We want a lattice parameter a of 5.587 Å for YS (rock salt), within 0.003 Å. The setting to change is the share of S replaced by Se. All runs are r2SCAN calculations in VASP 6.6.1. Only a fixed set of settings can be used. These are 0, 6.25, 12.5 and 25 %.

We begin with 6.25 % and obtain 5.541 Å.

This is too low. One run does not show which way to go, so we try 12.5 %. It gives 5.561 Å.

The linear estimate from the last two runs is about 20.6 %. The closest setting we can use is 25 %. There the result is 5.586 Å.

The result lies within the tolerance of the target value. We stop.